Among 11 crystals of four elements, we look for a formation energy of -0.694 eV/atom with a tolerance of 0.080 eV/atom. The formation energy of each candidate is calculated with PBE in the unnamed plane-wave code, one at a time.

Each candidate's volume per atom is known from earlier calculations. The values are:

| candidate | structure | volume per atom (Å³) |
|---|---|---|
| KLuAg8Sb4 | C2/m | 22.85 |
| TiVCo2Si2 | Pmn2_1 | 12.52 |
| La2Y2Al2O9 | P3m1 | 13.31 |
| Zn3CdTe2Se2 | Cmm2 | 27.99 |
| ScTaNb2Re2 | Imm2 | 18.13 |
| BaCuAgO2 | C2/c | 18.09 |
| Na2Nb2Te3O3 | R3m | 21.50 |
| BaSr3Ag8As8 | I4/mmm | 23.04 |
| PtIr3Si3Ge | Pm | 15.07 |
| Si2GeSnO8 | C2 | 16.26 |
| ScAlGaN3 | C2/c | 9.98 |

Among crystals of four elements, a larger volume per atom mostly goes with a higher formation energy, as earlier results show. We use this to choose among the candidates.

1. Candidate 1 is KLuAg8Sb4, with a calculated formation energy of -0.157 eV/atom.
2. Too high. Following the rule of thumb, we pick ScTaNb2Re2, with a smaller volume per atom of 18.13 Å³. The result is -0.144 eV/atom.
3. ScTaNb2Re2 gives a result further from the target, although the rule of thumb suggested otherwise. Other factors besides the volume per atom play a role. The search continues. To lower the result, we choose a smaller volume per atom. The candidate PtIr3Si3Ge (15.07 Å³) gives -0.620 eV/atom.

The value is within the tolerance. This crystal is therefore the one sought, and the search ends after three runs.